The task is to find the strain along [0001] under uniaxial stress that brings the volume per atom of CoPdSi4 (R-3m) to 13.914 Å³ within 0.005 Å³. I use AM05 in SIESTA 5.4.2 for each run. The settings available to me are -3, -2, -1 and 0 %, and nothing in between.

My first calculation is at 0 %, and the result is 14.019 Å³. The result is too high. I know that stretching a crystal usually gives it more volume, so the next setting is -1 %. It gives 13.986 Å³. I draw a straight line through the last two results. It meets the target near -3.2 %, so I run at -3 %, the closest setting, and get 13.913 Å³. This satisfies the tolerance, so no further run is needed.

The following table gathers the runs in sequence, from the first to the last.

| strain (%) | volume per atom (Å³) |
|---|---|
| 0 | 14.019 |
| -1 | 13.986 |
| -3 | 13.913 |